Among 14 crystals that contain selenium, we look for a longitudinal speed of sound of 5.2 km/s, allowing 0.1 km/s. Candidates are calculated one after another with PET-OMat-S in UPET. Each candidate's mean atomic mass is already available, as shown below.

<table>
<tr><th>candidate</th><th>mean atomic mass (u)</th></tr>
<tr><td>Cu2B2SeS3 (C2)</td><td>40.5</td></tr>
<tr><td>LuTlSe2 (R-3m)</td><td>134.3</td></tr>
<tr><td>Mg3Zn3Se4S2 (Pmn2_1)</td><td>54.1</td></tr>
<tr><td>FeSe (NiAs type)</td><td>67.4</td></tr>
<tr><td>Cd12Te2Se9S (Cm)</td><td>97.8</td></tr>
<tr><td>BeCd2Te2Se (I-4m2)</td><td>94.7</td></tr>
<tr><td>Pb3SeS2 (P2/m)</td><td>127.4</td></tr>
<tr><td>CdSe (zinc blende)</td><td>95.7</td></tr>
<tr><td>Mg4Hg2SeS5 (P3m1)</td><td>61.5</td></tr>
<tr><td>CdHgTeSe (Pmm2)</td><td>129.9</td></tr>
<tr><td>MgZn3Se4 (Pm-3m)</td><td>67.0</td></tr>
<tr><td>Ge5Te3Se2 (R-3m)</td><td>90.4</td></tr>
<tr><td>Ga4Ag2As2Se3S (C2)</td><td>76.1</td></tr>
<tr><td>Mg2SeS (P-4m2)</td><td>39.9</td></tr>
</table>

For crystals that contain selenium, earlier results suggest that the longitudinal speed of sound is mostly lower where the mean atomic mass is higher, and the search follows this trend.

CdSe comes first, and its longitudinal speed of sound is 3.5 km/s. The value is too low, and Mg2SeS, having a lower mean atomic mass of 39.9 u, is therefore examined. It gives 5.2 km/s. With this result the crystal meets the target of 5.2 km/s, and we stop after two runs.